The question is which of 14 crystals of three elements has a transverse speed of sound of 2.2 km/s, within 0.1 km/s. I calculated the transverse speed of sound for one candidate at a time, with PET-OMat-S+D3(BJ) in UPET 0.3.1.

Each candidate's mean atomic mass is already available. I list them below.

| candidate | structure | mean atomic mass (u) |
|---|---|---|
| Hg3Te2Se | P3m1 | 155.99 |
| Na2PdC2 | P-3m1 | 35.28 |
| Al5AsP4 | Imm2 | 33.37 |
| ScAl5N6 | C2/m | 21.99 |
| SrCaH4 | P4/nmm | 21.96 |
| LaClO | P4/nmm | 63.45 |
| In3As2P | P6_3mc | 87.55 |
| TiPtGe | half-Heusler | 105.19 |
| Cd2HgTe3 | I-4m2 | 134.70 |
| Ga2AsP | P-4m2 | 61.34 |
| Al2AsP | P3m1 | 39.96 |
| Hf2GeN4 | Imma | 69.38 |
| FeSeS | P2_12_12 | 55.63 |
| Cd6SeS5 | P-62m | 76.14 |

Among crystals of three elements, a higher mean atomic mass mostly goes with a lower transverse speed of sound. That is what earlier results show. It guided my choice here. The search began with ScAl5N6. That gives 6.7 km/s. Too high, so I picked Hg3Te2Se, whose mean atomic mass is higher at 155.99 u. Its result is 1.3 km/s. The linear estimate from the last two results points to a mean atomic mass near 133.66 u. The closest remaining candidate is Cd2HgTe3, with 134.70 u. Its result is 1.3 km/s. This falls short. In3As2P has a lower mean atomic mass, 87.55 u, so I tried it next. It gives 2.2 km/s. So this is the crystal that meets 2.2 km/s.